### A screen of crystals that contain oxygen by refractive index

We looked among 13 crystals that contain oxygen for one whose refractive index came to 1.871, within 0.030, calculating one candidate after another with PBEsol in VASP.

Previous calculations supplied the starting point, namely the band gap of each candidate, listed here.

```
candidate,band gap (eV)
VAlO4 (Cmcm),3.115
TlTcO4 (I4_1/a),2.204
BeMoO4 (F-43m),4.011
Ga2Si2O7 (C2/m),3.651
HfSiGe2O8 (Immm),2.325
ZrHf2TiO8 (I-4),3.425
Sr3SeO2 (P-3m1),1.489
PbTiO3 (Amm2),1.861
ZrHfTi2O8 (Imm2),2.342
ZnAl2O4 (spinel),3.966
YGaIn2O6 (P-6m2),1.407
NaTi2BiO6 (C2/m),2.728
ZnO2 (Pa-3),2.152
```

Previous calculations on crystals that contain oxygen had shown a tendency for the refractive index to be lower when the band gap was larger. That tendency guided which candidate came next. ZrHf2TiO8 was calculated first. Its refractive index came to 2.361. Since the value was above the target, BeMoO4 was tried next, with a larger band gap of 4.011 eV. The result was 1.612. A linear estimate from the last two results pointed to a band gap of roughly 3.808 eV. The closest candidate left was Ga2Si2O7 (3.651 eV), which gave 1.861. This was the crystal in question, since its value lay within the tolerance of the target.